**Tuning the strain normal to the plane of Si3Ge3N8 (Pm) by biaxial strain in the (100) plane**

Goal: the biaxial strain in the (100) plane at which the strain normal to the plane of Si3Ge3N8 (Pm) reaches -0.58 %, within 0.10 %. Calculations use PBE in VASP. The available settings are -1.5, -0.75, +0.75 and +1.5 %. No others can be run.

At -1.5 %, the first calculation gives 1.15 %. The value so far is too high. It is known that a crystal that is stretched in a plane usually gets thinner across it. So the next setting is -0.75 %. It gives 0.57 %. By a straight line through the last two results, the target lies near +0.74 %. +0.75 % is the closest setting available. It yields -0.60 %. This is within the tolerance. The search ends here.